In this example we search for a value of the biaxial strain in the (0001) plane. At that value, the density of AlGaInP3 (P3m1) should be 3.79 g/cm³, give or take 0.01 g/cm³. We use PBEsol in the unnamed plane-wave code for every run. Keep in mind that only a few settings are available. They are -2, -1, 0, +1 and +2 %.

At +2 %, the first calculation yields 3.73 g/cm³. The current value is too low. Here the physics helps, since stretching a crystal usually lowers its density. The next setting is therefore +1 %. It gives 3.79 g/cm³. This result is within the tolerance. No more runs are needed.